The strain along [110] under uniaxial stress is varied until the density of HfO2 (P4_2/nmc) lies within 0.01 g/cm³ of 10.57 g/cm³. The density is obtained with PBEsol in the unnamed plane-wave code. Only the settings -1, 0, +1 and +2 % are available for calculation.

A first calculation at 0 % gives 10.63 g/cm³. The last result was too high. The relevant physical fact is that stretching a crystal usually lowers its density. Accordingly, +2 % was chosen next. This run gave 10.51 g/cm³.

A linear estimate from the last two runs places the target near +1.0 %. The run at +1 %, the nearest available setting, gives 10.57 g/cm³. This is within the tolerance. The search is complete.